The task is set for InAlN2 (P3m1). At which share of Al replaced by Ga does its volume per atom come to 12.78 Å³, within 0.03 Å³? Calculations with LDA in Quantum ESPRESSO are used to answer this. Calculations can be carried out at 0, 33.3, 66.7 and 100 %, and at no other settings.

A first run at 33.3 % gives 12.70 Å³. Too low a value is obtained. One run does not show the direction. A second run is therefore made at 100 %, with 13.01 Å³. One result at 33.3 % and one at 100 % enclose the target. So the next run is made at 66.7 %, giving 12.84 Å³. The target of 12.78 Å³ is bracketed by 33.3 % and 66.7 %. These settings are neighbours, so nothing lies between them. Neither result is within the tolerance. 66.7 % gives the closest value, 12.84 Å³. The estimate from a straight line between the two is about 52 %.